A search of selenium vacancies in crystals that contain sulfur for a given defect formation energy

Given 11 selenium vacancies in crystals that contain sulfur, we look for one whose defect formation energy equals 2.869 eV within 0.060 eV, calculating candidates one by one with rev-vdW-DF2 in VASP.

From earlier calculations, the candidates have the following maximum shift of a host atom:

```
candidate    crystal structure                                                defect  max. shift of a host atom (Å)
TiMo3Se4S4                Pmm2  Se vacancy (next to 1 Mo and 2 Ti), cell of 23 atoms                            0.3
Mo2Sn2Se7S                P3m1            Se vacancy (site 2 of 7), cell of 35 atoms                            1.6
NbW3Se6S2                 P3m1            Se vacancy (site 5 of 6), cell of 35 atoms                            0.0
Mo2Se3S                   P3m1            Se vacancy (site 3 of 3), cell of 23 atoms                            0.0
WMoSe3S                   P3m1            Se vacancy (site 2 of 3), cell of 23 atoms                            0.1
TiSn2Se2S4                P3m1           Se vacancy (next to 3 Ti), cell of 35 atoms                            0.3
TaMo3Se4S4                P3m1            Se vacancy (site 2 of 4), cell of 35 atoms                            0.0
PtSnSe2S2                 P2/m                          Se vacancy, cell of 23 atoms                            0.2
WMo2Se2S4                 P3m1           Se vacancy (next to 3 Mo), cell of 35 atoms                            0.1
Mo4Te4Se3S                  Pm            Se vacancy (site 3 of 3), cell of 23 atoms                            0.1
Bi3Sb3Se4S2               P3m1            Se vacancy (site 1 of 4), cell of 35 atoms                            0.4
```

In earlier results for selenium vacancies in crystals that contain sulfur, crystals with a larger maximum shift of a host atom mostly have a lower defect formation energy. This rule, which applies to selenium vacancies in crystals that contain sulfur, directs the search.

A first calculation, for the Se vacancy in Mo2Se3S, yields a defect formation energy of 2.962 eV. The value exceeds the target, so the choice moves to a larger maximum shift of a host atom. The Se vacancy in WMoSe3S (0.1 Å) gives 2.927 eV. The search therefore ends with this crystal.